Calculations with r2SCAN in VASP 6.6.1 determine at which biaxial strain in the (001) plane the minimum direct gap of Zn2SeS (P-4m2) reaches 2.122 eV within 0.006 eV. Calculations are available only at 0, +0.75, +1.5 and +2.25 %.

A first run at 0 % gives 2.175 eV.

The first run, at the limit of the available settings, gave too high a value. Only the settings on one side are left, and +1.5 % is tried next: 2.120 eV. This lies within tolerance, so the search stops after two runs.